### Search among crystals of space group P3m1 for a target maximum zone-centre phonon frequency without LO shift

The question was which of 10 crystals of space group P3m1 has a maximum zone-centre phonon frequency without LO shift of 661.2 cm⁻¹, within 20.0 cm⁻¹. We calculated the maximum zone-centre phonon frequency without LO shift for one candidate at a time with SevenNet-l3i5 in SevenNet. Each candidate's bulk modulus had been calculated earlier. These values are given below.

| candidate | bulk modulus (GPa) |
|---|---|
| Zn2CdHg3Se6 | 46.0 |
| Hf3Ti3Si2C4 | 176.0 |
| MgZn2CdSe4 | 48.0 |
| AlCo2Ag2P | 88.0 |
| Si7GeC8 | 209.3 |
| TaSi7Ge4C4 | 116.0 |
| Ce2LuYO6 | 118.6 |
| ZrHfCrN3 | 193.4 |
| Y2Sc3AlN6 | 180.8 |
| Ti3V3Al2C4 | 158.1 |

Earlier results for crystals of space group P3m1 showed that those with a higher bulk modulus mostly have a higher maximum zone-centre phonon frequency without LO shift. This guided the choice of candidates.

A first calculation for Si7GeC8 gave 906.8 cm⁻¹.

Since the result was too high, we chose Ti3V3Al2C4, with a lower bulk modulus (158.1 GPa). Its result was 655.1 cm⁻¹.

That matched the target of 661.2 cm⁻¹, and no further crystals were checked.